The task is to find the biaxial strain in the (0001) plane at which the density of Ni4Si3Ge (R3) reaches 6.980 g/cm³, within 0.006 g/cm³, using PBEsol calculations in VASP 6.6.1. Only the settings -1, -0.5, 0, +0.5 and +1 % were available for the runs.

Starting at 0 %, the calculation gives 7.044 g/cm³. With the value too high, the choice of the next setting follows from the fact that stretching a crystal usually lowers its density. It is +0.5 %, with a result of 7.012 g/cm³. A straight line through the last two runs reaches the target at about +1.00 %. The nearest available setting is +1 %, which gives 6.981 g/cm³. That result lies close enough to 6.980 g/cm³, so no further run is needed.